# Search over strain along [111] under uniaxial stress for a target volume per atom of KH (rock salt)

The target was a volume per atom of 21.91 Å³, within 0.02 Å³, for KH (rock salt), to be reached by choosing the strain along [111] under uniaxial stress. The calculations were done with PBEsol in Quantum ESPRESSO 7.5. No runs were possible at settings other than -2, -1, 0, +1 and +2 %.

At 0 %, the first result was 21.67 Å³. At this point the result was too low. It is known that stretching a crystal usually gives it more volume, so the search moved to +2 %. This gave 21.92 Å³. This met the target within the tolerance. In all, two runs were made.